## Finding the pressure that gives Cu (fcc) a chosen volume per atom

At which pressure does Cu (fcc) have a volume per atom of 10.897 Å³, within 0.020 Å³? Calculations with PBEsol in Quantum ESPRESSO provide the answer. We cannot choose the setting freely, because runs are possible only at 0, 1.5, 3 and 6 GPa.

At 0 GPa, the starting point, the result is 11.250 Å³. As pressure lowers the volume per atom, and the present value is too high, the search moves towards 3 GPa. With this setting we obtain 11.083 Å³. Drawing a straight line through the last two results, we expect the target near 6.3 GPa. We run the closest available setting, 6 GPa, and obtain 10.900 Å³. The result therefore meets the target of 10.897 Å³ within the tolerance, and we end the search.